Out of 12 crystals of space group Imma, I want one whose refractive index comes to 2.419 within 0.030. The calculations use PBEsol in VASP 6.6.1, and I do them for one candidate at a time. From earlier calculations I already have the band gap of every candidate. They are listed here.

| candidate | band gap (eV) |
|---|---|
| MgGaInO4 | 2.2 |
| Si2GeN4 | 1.8 |
| Mg2H3F | 4.1 |
| SrTiO3 | 1.9 |
| SiO2 | 5.5 |
| LaAlO3 | 3.7 |
| AlInO3 | 1.8 |
| K2Mg2SbP | 1.4 |
| LuAlO3 | 4.5 |
| AlGaH6 | 1.0 |
| K2Li2TeS | 2.6 |
| YAlO3 | 4.3 |

Earlier results for crystals of space group Imma show that those with a larger band gap mostly have a lower refractive index. This relation guides the choice among the candidates. Starting with Mg2H3F, I obtain a refractive index of 1.808. The value lies below the target, which points to a smaller band gap. The next candidate is K2Mg2SbP, with 1.4 eV, and it yields 2.631. A straight line through the last two results puts the target at a band gap of about 2.1 eV. Of the remaining candidates, MgGaInO4 comes nearest (2.2 eV), and it gives 1.969. That is too low, so the next candidate should have a smaller band gap. I chose Si2GeN4, whose band gap is 1.8 eV. It gives 2.409. This crystal meets the criterion, so I stopped after four runs.